### Finding the share of Zn replaced by Mg that gives ZnTe (zinc blende) the wanted lattice parameter a

This memo describes a search for the share of Zn replaced by Mg at which ZnTe (zinc blende) has a lattice parameter a of 6.101 Å, within 0.020 Å. Each run is a calculation with r2SCAN in VASP. The available settings are limited to 0, 25, 50, 75 and 100 %, and no runs are possible between or beyond them.

The first run, at 50 %, gives 6.290 Å. That is above the target, but one point does not tell which way to go. A run at 0 % gives 6.113 Å. The value falls within the tolerance of the target, which completes the search in two runs.